### Search over number of layers for a set minimum direct gap of SnS2 (CdI2 type)

Search for the number of layers that brings the minimum direct gap of SnS2 (CdI2 type) to 2.544 eV, within 0.008 eV, using HSE06@PBE calculations in GPAW 26.7.0. Before these runs the structures were relaxed with a different method, PBE+D3(BJ). Possible settings for the runs: 1, 2, 3 and 4 layers only.

The first calculation, at 1 layer, comes out at 2.659 eV. An end setting was used first and its value is too high. Only one side is left to search, and 2 layers comes next, with 2.544 eV. That meets the target of 2.544 eV within tolerance. No further runs needed.